### Which of the copper vacancies in crystals that contain platinum reaches a target defect formation energy

Which of 10 copper vacancies in crystals that contain platinum has a defect formation energy of 1.56 eV, within 0.05 eV? The defect formation energy is calculated for one candidate at a time, with PBEsol in VASP.

Earlier calculations give the maximum shift of a host atom for every candidate, as shown in the table.

| candidate | crystal structure | defect | max. shift of a host atom (Å) |
|---|---|---|---|
| Cu3Pt | Cu3Au type | Cu vacancy, cell of 31 atoms | 0.0 |
| Cu5Pt | Cmmm | Cu vacancy (site 2 of 3), cell of 35 atoms | 0.0 |
| Al3NiCuPt | I4/mmm | Cu vacancy, cell of 23 atoms | 0.1 |
| NiCuPt | half-Heusler | Cu vacancy, cell of 23 atoms | 0.7 |
| Cu6PtRh | P-6m2 | Cu vacancy (site 2 of 2), cell of 23 atoms | 0.1 |
| Al2NiCuPt | P3m1 | Cu vacancy, cell of 29 atoms | 0.1 |
| CuPt | R-3m | Cu vacancy, cell of 31 atoms | 0.0 |
| AlCuPt2 | P4/mmm | Cu vacancy, cell of 31 atoms | 0.1 |
| Al3Cu3AgPt5 | P2/m | Cu vacancy (next to 4 Al and 8 Pt), cell of 23 atoms | 0.1 |
| Al8Cu3Pt | C222 | Cu vacancy (site 2 of 3), cell of 35 atoms | 0.1 |

Within copper vacancies in crystals that contain platinum, those with a larger maximum shift of a host atom have mostly shown a lower defect formation energy in earlier results, and this guides the search.

First in line is the Cu vacancy in NiCuPt, with a calculated value of −1.06 eV. Too low. A smaller maximum shift of a host atom should help, so the Cu vacancy in Cu3Pt (0.0 Å) comes next and yields 1.53 eV. The result is close enough to 1.56 eV, so this crystal is the one the search was looking for.